Among 10 crystals that contain cadmium, we seek one with a formation energy of -0.667 eV/atom within 0.050 eV/atom. The formation energy is calculated for one candidate at a time with PBEsol in VASP 6.6.1.

Known values of mean atomic mass for the candidates are given below.

```
candidate,mean atomic mass (u)
Mg2ZnCd3O6 (Cm),45.6
Mg2Cd2SO3 (P4/mmm),44.2
BeCdO2 (Pmn2_1),38.4
MgZnCd2Hg2O6 (Cm),67.6
CdSn2TeSe2 (C2),105.9
CdPb3Se4 (C2/m),131.2
TiZnCdSe4 (I-4),77.4
La2CdAu4Ge (R-3m),156.3
Mg2CdAsP (P-4m2),53.4
CdSnTeSe (Pmm2),109.4
```

Among crystals that contain cadmium, previous calculations indicate that a higher mean atomic mass generally accompanies a higher formation energy, and the selection is made accordingly.

Calculation of the formation energy of Mg2Cd2SO3, the first candidate, gives -1.471 eV/atom.

The value lies below the target. The next candidate, CdSn2TeSe2, has a higher mean atomic mass of 105.9 u and gives -0.376 eV/atom.

From a straight line through the last two results, a mean atomic mass of about 89.5 u is expected to meet the target. The remaining candidate nearest to this is TiZnCdSe4, at 77.4 u, giving -0.668 eV/atom.

Accordingly, this is the crystal in question, and the search ends here.